For MoTeS (R3m), the biaxial strain in the (0001) plane is varied until the volume per atom is within 0.1 Å³ of 21.2 Å³. The runs use PET-OMat-S+D3(BJ) in UPET 0.3.1. The available settings are limited to 0, +1.2, +2.4 and +3.6 %.

At +2.4 %, the first calculation gives 20.8 Å³. The value so far is too low. Since stretching a crystal usually gives it more volume, the next setting is +3.6 %, which gives 21.2 Å³. With this result the target of 21.2 Å³ is met within the tolerance, after two runs in total.